At which strain along [11-20] under uniaxial stress does the static permittivity of BaSrO2 (P-6m2) equal 18.93, within 0.05? Calculations with PBEsol in VASP 6.6.1 settle it. Settings are fixed in advance. They are -2, -1, 0, +1 and +2 %, and runs are possible at these only.

The opening run uses -1 %. It yields 18.45. That is too low. The direction is not yet known. A second run goes at +1 %. It gives 18.92. This is within the tolerance. The search ends.